We have 11 crystals that contain aluminium and want the one whose effective hole mass is 1.241 mₑ, within 0.040 mₑ. Each candidate gets its own PBE calculation in SIESTA 5.4.2, one after another. The earlier calculations give us the minimum direct gap of every candidate, as the table shows:

| candidate | minimum direct gap (eV) |
|---|---|
| AlGa4InN6 (Cm) | 1.3 |
| NbAlPb2O6 (P4/mmm) | 0.9 |
| Al2GaIn4P7 (R3m) | 0.8 |
| Al3InO6 (Cm) | 2.9 |
| ScAl2GaO6 (R3) | 4.3 |
| Al2BAsP2 (Imm2) | 1.5 |
| SrTiAl2O6 (Imm2) | 2.1 |
| HfAl2SnO6 (P4/mmm) | 2.2 |
| YAlO3 (P6_3/mmc) | 3.9 |
| YAl2InN4 (Pm) | 1.7 |
| CaHfAl2O6 (R32) | 3.8 |

For crystals that contain aluminium, earlier results show that the minimum direct gap and the effective hole mass mostly rise together, with a larger minimum direct gap going along with a larger effective hole mass, and that guides the search.

Beginning with Al2BAsP2, we get an effective hole mass of 0.278 mₑ. Since that is too low, Al3InO6, with a larger minimum direct gap of 2.9 eV, is next. Result: 3.056 mₑ. Following a straight line through the last two results lands at a minimum direct gap near 2.0 eV. SrTiAl2O6, at 2.1 eV, is the nearest remaining match, and it gives 1.246 mₑ. That matches the target of 1.241 mₑ, so this is the crystal the search was after.